Finding the share of O replaced by N that sets the maximum gap near the Fermi level of Ta2O5 (Cmmm)

The question is at which share of O replaced by N the maximum gap near the Fermi level of Ta2O5 (Cmmm) reaches 0.883 eV, within 0.030 eV. Calculations with PBEsol in Quantum ESPRESSO answer it. Runs are available only at 0, 5, 10 and 20 %.

The first run, at 0 %, gives 2.150 eV.
The starting setting was the most extreme one available. Its value exceeded the target. Settings on the far side do not exist, so the search moved the other way. With 5 %, the value is 1.095 eV.
The step went the right way. It did not reach the target, so 10 % is next. It gives 0.882 eV.
The search finished after three runs. The last result is within the tolerance.

The table below lists all runs described above, in the order in which they were made.

| share replaced (%) | max. gap near the Fermi level (eV) |
|---|---|
| 0 | 2.150 |
| 5 | 1.095 |
| 10 | 0.882 |